### Adjustment of biaxial strain in the (0001) plane to set the volume per atom of FeNi4Pt2 (R-3m)

Problem: find the biaxial strain in the (0001) plane at which the volume per atom of FeNi4Pt2 (R-3m) reaches 12.163 Å³ within 0.020 Å³. The volume per atom is calculated with PET-OMat-S in UPET 0.3.1. The set of permitted settings is restricted to -2.4, -1.6, -0.8 and 0 %.

A first calculation at 0 % returns 12.426 Å³. The setting -0.8 % is chosen next, since the value so far is too high and stretching a crystal usually gives it more volume. The calculation at -0.8 % gives 12.288 Å³. The linear estimate based on the last two runs is -1.52 %. At -1.6 %, the nearest setting available, the result is 12.153 Å³. The result lies within the tolerance, so the search ends here.